A search over the strain along [010] under uniaxial stress for a target uniaxial stress of SrHgPBr (Pmm2)

The target is a uniaxial stress of -1.680 GPa for SrHgPBr (Pmm2), with a tolerance of 0.200 GPa. The setting to be varied is the strain along [010] under uniaxial stress. All runs use MACE-MPA-0+D3(BJ) in MACE 0.3.16. Runs are possible at -2, -1, +1 and +2 %, and at no other setting.

A first calculation at +2 % yields 1.616 GPa. So far the result is too high. It is known that more stretching needs more tensile stress. The search therefore moves to +1 %. The value there is 0.828 GPa. The last two runs define a straight line. It meets the target at roughly -2.2 %. The closest setting available is -2 %, with a result of -1.571 GPa. The target of -1.680 GPa is thus met. The search required three runs.